# Finding the share of As replaced by P at which Al3AgAs2Te2 (P-4m2) reaches a chosen mean nearest-neighbour distance

The aim here is a mean nearest-neighbour distance of 2.5414 Å for Al3AgAs2Te2 (P-4m2), accurate to 0.0050 Å, and the setting to vary is the share of As replaced by P. All runs use HSE06 in the unnamed plane-wave code. It is worth stating the constraint explicitly: the only settings available for runs are 0, 25, 50, 75 and 100 %.

The first calculation is done at 100 %. It gives 2.5032 Å.
The first run used a setting at one end of the available range, and its value came out too low. Only settings on one side remain, so the next run uses 50 %. It gives 2.5149 Å.
Since the change went the right way but not far enough, the next run is at 25 %. It gives 2.5312 Å.
If we draw a straight line through the last two points, it meets the target near 9 %. We take 0 %, the closest setting we have, and obtain 2.5562 Å.
So the search stops short. The results for 0 % and 25 %, which are adjacent settings, bracket the target of 2.5414 Å, but neither is close enough. Of the two, 25 % comes nearer, at 2.5312 Å. Drawing a straight line between them, the target would be reached at about 15 %.